## Pressure as a route to a target lattice parameter a in AlBN2 (P-62m)

At which pressure does the lattice parameter a of AlBN2 (P-62m) reach 4.836 Å, within 0.001 Å? Calculations with LDA in CP2K answer this. The search is limited to the settings 0, 1, 2 and 4 GPa, since runs are possible there and nowhere else.

The first run, at 0 GPa, gives 4.841 Å.

The current result is too high, and pressure usually shortens the lattice parameters. The search therefore continues with 2 GPa, which gives 4.832 Å.

A straight line through the last two runs reaches the target at about 1.1 GPa. The nearest available setting is 1 GPa, which gives 4.836 Å.

This is within the tolerance, and the search ends after three runs.